## Locating the share of Zn replaced by Be at which Zn2CdHgS4 (P3m1) reaches the wanted density

At which share of Zn replaced by Be does the density of Zn2CdHgS4 (P3m1) come to 4.84 g/cm³, within 0.02 g/cm³? We answer this with PBE runs in GPAW 26.7.0. The setup allows runs at 0, 33.3, 50, 83.3 and 100 % and at no other settings.

We start at 50 % and get 4.97 g/cm³. Above target, direction unknown. Second run at 100 %: 4.76 g/cm³. We fit a straight line to the last two runs, which hits the target near 81 %. The run at 83.3 %, closest to that, gives 4.84 g/cm³. This is within the tolerance, so the search stops here.

Below, every run from this note appears in the order of execution.

```
share replaced (%)  density (g/cm³)
50                             4.97
100                            4.76
83.3                           4.84
```